For ZnS (P6_3mc), the biaxial strain in the (0001) plane is sought at which the mean nearest-neighbour distance comes to 2.3299 Å (within 0.0006 Å). The runs use PBEsol in VASP. Only the settings 0, +1.2, +2.4 and +3.6 % are available for runs.

The first run, at 0 %, gives 2.3198 Å. The result so far is too low. As stretching a crystal usually moves its atoms apart, the search moves to +2.4 %, which yields 2.3300 Å. This matches the target of 2.3299 Å within the tolerance, so the search ends after two runs. Exactly 2.3299 Å would lie at about +2.38 %, by interpolation between runs.